To find a crystal among 14 crystals of space group Cmm2 that contain oxygen with a band gap of 2.379 eV (within 0.100 eV), I calculated candidates one at a time using r2SCAN in GPAW. Each candidate's mean atomic mass is already available and listed here.

<table>
<tr><th>candidate</th><th>mean atomic mass (u)</th></tr>
<tr><td>Ba3ZrTi2O9</td><td>50</td></tr>
<tr><td>ZrHfTaNbO8</td><td>56</td></tr>
<tr><td>NbCu3S2O2</td><td>47</td></tr>
<tr><td>Hf2TiNbO8</td><td>52</td></tr>
<tr><td>IrRuW2O8</td><td>66</td></tr>
<tr><td>Ba3Ti2SnO9</td><td>51</td></tr>
<tr><td>ZrGeSn2O8</td><td>44</td></tr>
<tr><td>HfGeSn2O8</td><td>51</td></tr>
<tr><td>TiGeSn2O8</td><td>40</td></tr>
<tr><td>Si2GeSnO8</td><td>31</td></tr>
<tr><td>TaVW2O8</td><td>61</td></tr>
<tr><td>SiGeSn2O8</td><td>39</td></tr>
<tr><td>WMoO6</td><td>47</td></tr>
<tr><td>V2WO8</td><td>38</td></tr>
</table>

The choice is guided by a trend seen in earlier results for crystals of space group Cmm2 that contain oxygen: a higher mean atomic mass mostly goes with a smaller band gap.

Starting with NbCu3S2O2, the result is 1.529 eV. With the last result too low, TiGeSn2O8 follows (mean atomic mass 40 u, which is lower), and it gives 2.361 eV. With that, the search is over, since this crystal meets the target within tolerance.